Among 9 sheets that contain zirconium, I look for one with a band gap of 0.53 eV, within 0.05 eV, calculating one candidate at a time with rev-vdW-DF2 in CP2K.

From earlier calculations, the candidates have the following values of mean nearest-neighbour distance.

```
candidate,form,mean nearest-neighbour distance (Å)
ZrHf3Se6S2,single layer,2.625
ZrSnSe2S2,single layer,2.642
ZrHf3Se5S3,single layer,2.603
ZrSn2Se5S,single layer,2.698
ZrHf3Se8,2 layers,2.683
ZrHfS6,single layer,2.343
ZrSnTeS3,single layer,2.599
ZrSnTe2Se2,single layer,2.782
ZrS3,single layer,2.348
```

The choice follows a trend from earlier results for sheets that contain zirconium: a larger mean nearest-neighbour distance mostly comes with a smaller band gap. First comes ZrHfS6. Its band gap is 1.17 eV. Since the result lies above the target, I pick ZrHf3Se5S3, whose mean nearest-neighbour distance is larger at 2.603 Å. It gives 0.54 eV. It falls within the tolerance, so this crystal is the one, found after two runs.